The goal is a crystal with an effective hole mass of 0.761 mₑ, within 0.050 mₑ, from among 15 crystals that contain aluminium. Each candidate is computed separately using LDA in GPAW. Prior to the calculations, each structure was relaxed using PBEsol.

The band gap of each candidate is known from earlier calculations and is listed below.

| candidate | structure | band gap (eV) |
|---|---|---|
| GaAlN2 | Pmc2_1 | 3.13 |
| Al3GaAs2P2 | Pm | 1.20 |
| Al12BiSb4AsP6 | Cm | 0.42 |
| Al2In2SeS3 | Pm | 1.31 |
| Al4SbAs2P | Pmm2 | 0.62 |
| LiAlO2 | I4_1/amd | 6.00 |
| Li2AlGaTe4 | I-4 | 1.73 |
| AlGa2In3P6 | C222 | 1.09 |
| Al4As3P | Pc | 1.32 |
| Al2Ga3InP6 | P-4m2 | 1.28 |
| InAlN2 | P-4m2 | 1.16 |
| Al2In3As4P | Cm | 0.43 |
| Sc2AlGaS6 | R3 | 1.38 |
| Al3Ga2InP6 | Cm | 1.33 |
| MgAl2O4 | spinel | 5.24 |

In earlier results for crystals that contain aluminium, the band gap and the effective hole mass mostly rise together: a larger band gap comes with a larger effective hole mass. The search uses this.

For the first candidate, MgAl2O4, the calculated effective hole mass is 2.628 mₑ.

To bring the value down, a candidate with a smaller band gap is taken: Al2In3As4P, at 0.43 eV. The result is 0.091 mₑ.

The last two results, taken on a straight line, point to a band gap near 1.70 eV. The next candidate is therefore Li2AlGaTe4, at 1.73 eV, which gives 0.373 mₑ.

By a linear estimate from the last two results, the target corresponds to a band gap near 3.52 eV. GaAlN2, with 3.13 eV, is the closest remaining candidate and gives 0.611 mₑ.

The search ends without a match. From the results so far and the rule guiding the search, the wanted crystal should have a band gap between 3.13 eV and 5.24 eV. None of the untried candidates falls in that interval. The closest result was that of GaAlN2, at 0.611 mₑ.